We have 9 crystals with the cubic Laves structure and want one whose density of states near the Fermi level is 0.53 states/eV per atom, give or take 0.04 states/eV per atom. The density of states near the Fermi level is calculated with CP2K at the PBE level, one crystal at a time.

The table below lists the volume per atom of each candidate, taken from earlier calculations.

```json
[
  {"candidate": "YAl2", "volume per atom (Å³)": 20.31},
  {"candidate": "Hg2Bi", "volume per atom (Å³)": 27.52},
  {"candidate": "LaAl2", "volume per atom (Å³)": 22.76},
  {"candidate": "Ru2Mo", "volume per atom (Å³)": 15.18},
  {"candidate": "V2W", "volume per atom (Å³)": 14.21},
  {"candidate": "HfAl2", "volume per atom (Å³)": 17.29},
  {"candidate": "ZrCo2", "volume per atom (Å³)": 13.73},
  {"candidate": "ScAl2", "volume per atom (Å³)": 18.08},
  {"candidate": "TaCo2", "volume per atom (Å³)": 12.63}
]
```

A helpful pattern from earlier results on crystals with the cubic Laves structure is that a larger volume per atom usually comes with a lower density of states near the Fermi level. We follow it when choosing. We begin with ZrCo2, which gives a density of states near the Fermi level of 1.32 states/eV per atom. The result is above the target, so the next candidate should have a larger volume per atom. We choose LaAl2, with 22.76 Å³, and get 0.65 states/eV per atom. That is too high, so we pick a crystal with a larger volume per atom: Hg2Bi, whose volume per atom is 27.52 Å³. It gives 0.51 states/eV per atom. This is within the tolerance, so this crystal is the one we were looking for.